**Finding the biaxial strain in the (001) plane that gives Si2Ge (I-4m2) a desired minimum direct gap**

Calculations with SCAN in GPAW are used to determine the biaxial strain in the (001) plane at which Si2Ge (I-4m2) reaches a minimum direct gap of 0.765 eV, allowing a deviation of 0.009 eV. Calculations are available only at -1, -0.5, 0, +0.5 and +1 %, so the answer can be given only in terms of these settings.

At 0 %, the initial run produces 0.821 eV. With the value too high and only one point available, it is unclear which way the setting should move, so a further run is made at +1 %, where the result is 0.677 eV.

Drawing a straight line through the two most recent runs places the target at roughly +0.39 %, so the next run is made at the nearest available setting, +0.5 %, and gives 0.762 eV. With this value inside the tolerance, the search is complete, having taken three runs in total.